Selecting from crystals of space group P3m1 by c-axis lattice thermal conductivity at 300 K

Target: a c-axis lattice thermal conductivity at 300 K of 5.73 W/(m K) ± 0.50 W/(m K), sought among 13 crystals of space group P3m1. Each candidate is a separate PET-OMAD-S calculation in UPET 0.3.1. The mean atomic mass of each candidate is already known and is listed below.

| candidate | mean atomic mass (u) |
|---|---|
| AlGaSbAs | 73.3 |
| InCuSe2 | 84.1 |
| MgZn2S3 | 41.9 |
| Cd2HgS3 | 86.9 |
| Mg2Zn2TeS3 | 50.4 |
| Al6Sb2AsP3 | 47.8 |
| AlIn3Sb4 | 107.3 |
| MgCd2Se3 | 81.0 |
| Si7Ge5 | 46.6 |
| MgZn3SeS3 | 49.4 |
| Cd2HgSe3 | 110.4 |
| In6SbAs4P | 95.1 |
| Cd2HgTe3 | 134.7 |

The choice was guided by earlier results for crystals of space group P3m1: where the mean atomic mass is higher, the c-axis lattice thermal conductivity at 300 K is mostly lower.

First candidate: Si7Ge5, 26.52 W/(m K).

To bring the value down, a candidate with a higher mean atomic mass is needed. Cd2HgSe3, whose mean atomic mass is 110.4 u, gives 1.15 W/(m K).

On a linear estimate the target corresponds to a mean atomic mass of about 98.9 u. Among those left, In6SbAs4P lies closest with 95.1 u. Its result is 5.35 W/(m K).

As this is close enough to the target of 5.73 W/(m K), no further crystals were examined.